**Search among crystals of three elements for a target transverse speed of sound**

Among 12 crystals of three elements, which one has a transverse speed of sound of 3.7 km/s, within 0.2 km/s? PBE calculations in VASP are run for one candidate at a time.

The volume per atom of each candidate is known from earlier calculations. The table lists them.

\begin{tabular}{lrr}
\hline
candidate & structure & volume per atom (Å³) \\
\hline
Ba4SeO3 & Pm-3m & 26.4 \\
Hg4Te3Se & P3m1 & 35.4 \\
Si4GeC5 & I-4m2 & 10.8 \\
Al2SbAs & Pmm2 & 26.7 \\
Li3SbTe4 & P-43m & 39.8 \\
MgPb2Se3 & P-3m1 & 27.0 \\
AlInHg & half-Heusler & 25.2 \\
TaNbN2 & Imm2 & 10.9 \\
Mg3ZnSe4 & Pm-3m & 20.5 \\
CsAu3Se2 & P-3m1 & 34.6 \\
AlRuO3 & cubic perovskite & 10.2 \\
Nb3MoN4 & Pm-3m & 10.6 \\
\hline
\end{tabular}

For crystals of three elements, earlier results indicate that the transverse speed of sound is mostly lower where the volume per atom is larger. The search uses this to decide which candidate to try.

Run 1 is Li3SbTe4. Its transverse speed of sound comes out as 1.0 km/s. Too low. Next is a crystal with a smaller volume per atom, AlInHg at 25.2 Å³. Result: 0.7 km/s. AlInHg goes against the rule of thumb. Its result is further from the target. The volume per atom alone does not decide. The search continues. Since the value falls short, a candidate with a smaller volume per atom comes next. That is Nb3MoN4 (10.6 Å³), which gives 3.6 km/s. This crystal meets the target. Done.